Screening crystals of space group C2 for a target volume per atom

Task: find which of 13 crystals of space group C2 has a volume per atom of 19.5 Å³, within 0.5 Å³. Volume per atom is calculated one candidate at a time with MACE-MPA-0+D3(BJ) in MACE.

Known mean atomic mass for all candidates is listed below.

```
candidate	mean atomic mass (u)
Zn2Sn2AsP3	67.00
TaNbCl8	55.75
AlGaCu2Se2S2	55.73
Na2TaNbO6	41.58
Nb2ZnCdO7	43.24
Al3InB2As4P2	48.25
Mg2Zn3HgO6	45.11
Ge2CO6	28.14
K2Ag2SiGeO6	40.89
Li4Cd2SiGeO8	30.08
Al3InHg2Te8	115.55
Si3GeO8	23.74
Zr2HfTiS4O4	50.09
```

For crystals of space group C2, earlier results link a higher mean atomic mass to a larger volume per atom in most cases. This trend guides which candidate comes next.

Candidate one, K2Ag2SiGeO6, yields 15.0 Å³. To raise the value, TaNbCl8 (mean atomic mass 55.75 u, so higher) is tried: 24.9 Å³. The last two results, joined by a straight line, point to a mean atomic mass of about 47.64 u. Next is Al3InB2As4P2 (48.25 u): 19.7 Å³. With this result inside the tolerance, this crystal is the answer. The search ends.